At which pressure does the band gap of LiZnPS4 (I-4) come to 2.559 eV, within 0.005 eV? This is answered with calculations in VASP 6.6.1, using PBEsol. The available settings are limited to 0, 0.5, 1 and 2 GPa.

At 0 GPa, the first run gives 2.598 eV.

With the starting setting at the edge of what is available and its result above the target, the search can only proceed in one direction. It moves to 1 GPa, where the calculation returns 2.546 eV.

Since the target lies between the results at 0 GPa and 1 GPa, the search moves to 0.5 GPa. This gives 2.571 eV.

The search ends without a match. The target 2.559 eV falls between the results of the neighbouring settings 0.5 GPa and 1 GPa. Neither lies within the tolerance. The best of the two is 0.5 GPa, at 2.571 eV. Interpolating linearly, the target would be reached near 0.74 GPa.

The following table collects every run described so far. The rows follow the order of the calculations.

```
pressure (GPa)	band gap (eV)
0	2.598
1	2.546
0.5	2.571
```